### Finding the biaxial strain in the (001) plane that gives AlGa2BN4 (P-42m) a target volume per atom

The task is to find the biaxial strain in the (001) plane at which AlGa2BN4 (P-42m) has a volume per atom of 9.913 Å³, to within 0.010 Å³. The volume per atom is calculated with rev-vdW-DF2 in VASP. Only the settings 0, +0.75, +1.5 and +2.25 % are available for the runs, so the answer has to be one of these.

The first run, at 0 %, gives 9.700 Å³.

It is known that stretching a crystal usually gives it more volume. Since the value so far is too low, this points the search toward +1.5 %, and that setting gives 9.845 Å³.

A straight line through the last two runs reaches the target at about +2.20 %. The nearest available setting is +2.25 %, which gives 9.913 Å³.

No more runs are needed, since this result is within the tolerance of the target.